Which of 14 crystals that contain tin has a band gap of 2.0 eV, to within 0.2 eV? To answer this, the band gap is calculated for individual candidates in turn, using HSEsol in VASP. The crystal structures used here had previously been relaxed with r2SCAN.

Known values of the mean atomic mass for the candidates are as follows.

| candidate | mean atomic mass (u) |
|---|---|
| Ba2TiSnS6 (P4mm) | 63.36 |
| SnPbO3 (cubic perovskite) | 74.78 |
| MgSnAs2 (R3m) | 73.21 |
| Ti2GeSnO8 (P3) | 34.59 |
| CsSnBr3 (cubic perovskite) | 98.27 |
| Si4Ge5Sn (I-4) | 59.42 |
| Ba2TiSnO6 (Fm-3m) | 53.72 |
| Sr2TiSnO6 (Fm-3m) | 43.78 |
| Ti2SnPbO6 (P4mm) | 51.76 |
| In2CdSnO6 (P-6m2) | 55.68 |
| Si2Ge2SnC (P3m1) | 55.36 |
| HfTi5Sn4 (P4/m) | 89.27 |
| SrCaSn2Se6 (Imm2) | 83.89 |
| Sr2ZrSnO6 (Fm-3m) | 48.12 |

Previous results for crystals that contain tin suggest that a higher mean atomic mass is mostly accompanied by a smaller band gap. The next candidate is chosen on this basis.

The search begins with Ba2TiSnS6. Its band gap is calculated as 0.5 eV. The result lies below the target, so Ti2SnPbO6 is taken next because of its lower mean atomic mass of 51.76 u. It gives 1.9 eV. The crystal sought has thus been found after two runs.